We have 8 sheets that contain tellurium. We look for one with an ionisation energy of 4.78 eV, within 0.04 eV. Each candidate is calculated separately with PBEsol+D3(BJ), using SIESTA. Before these calculations, the structures had been relaxed with PBE+D3(BJ). Start with what is known. Earlier calculations give the following band gaps for the candidates.

<table>
<tr><th>candidate</th><th>form</th><th>band gap (eV)</th></tr>
<tr><td>Sb2Te2Se</td><td>2 layers</td><td>0.401</td></tr>
<tr><td>BiSbTe2Se</td><td>2 layers</td><td>0.504</td></tr>
<tr><td>Bi2Te2S</td><td>single layer</td><td>0.989</td></tr>
<tr><td>BiSb3Te4Se2</td><td>2 layers</td><td>0.424</td></tr>
<tr><td>BiSbTeSe2</td><td>single layer</td><td>0.926</td></tr>
<tr><td>BiSb5Te9</td><td>2 layers</td><td>0.436</td></tr>
<tr><td>In8Te2Se5S</td><td>single layer</td><td>1.575</td></tr>
<tr><td>BiSbTe3</td><td>single layer</td><td>0.846</td></tr>
</table>

For sheets that contain tellurium, earlier results link the two properties: a larger band gap mostly comes with a higher ionisation energy. This tells us which candidate to try. Start with Bi2Te2S. Its ionisation energy is 5.47 eV. We are too high. A crystal with a smaller band gap should help. Sb2Te2Se has 0.401 eV and gives 4.77 eV. This crystal is the one we were looking for.